Screening crystals that contain nitrogen for a target volume per atom

We search 11 crystals that contain nitrogen for one with a volume per atom of 21.14 Å³ (to within 0.70 Å³), calculating candidates one by one with PBE in VASP. Each candidate's mean atomic mass is already available, as shown below.

| candidate | mean atomic mass (u) |
|---|---|
| Tb2N (P4_2/nmc) | 110.62 |
| Ta2N (P-3m1) | 125.30 |
| Ta5N (P4/mmm) | 153.13 |
| MgSi3N (Cmmm) | 24.51 |
| Mg2TiN2 (P6_3/mmc) | 24.90 |
| Al3BN2 (Cmmm) | 19.96 |
| C7N (Fm-3m) | 12.26 |
| TiWN2 (P-6m2) | 64.93 |
| ScB2N3 (P-62m) | 18.10 |
| Rb2N (F-43m) | 61.65 |
| Ca3Si2N (P-6m2) | 31.74 |

In earlier results for crystals that contain nitrogen, candidates with a higher mean atomic mass were mostly those with a larger volume per atom. This informs which one we try next.

Our first calculation, for Rb2N, yields 31.56 Å³. To bring the value down, the search moves to a lower mean atomic mass and takes C7N (12.26 u), which gives 7.51 Å³. Fitting a straight line to the last two results gives a mean atomic mass near 40.25 u. Running Ca3Si2N, at 31.74 u, yields 21.35 Å³. This is the crystal we were after, which completes the search.